The question is at which strain along [001] under uniaxial stress the density of FeS2 (Pnnm) reaches 5.17 g/cm³, within 0.01 g/cm³. I answered it with LDA calculations in VASP. We can only run the calculations at -1.6, -0.8, 0, +0.8 and +1.6 %.

Run one, at 0 %: 5.19 g/cm³.

The value so far is too high. Since stretching a crystal usually lowers its density, the next run was +0.8 %, which gave 5.17 g/cm³. This meets the target of 5.17 g/cm³ within the tolerance, and the search stops after two runs.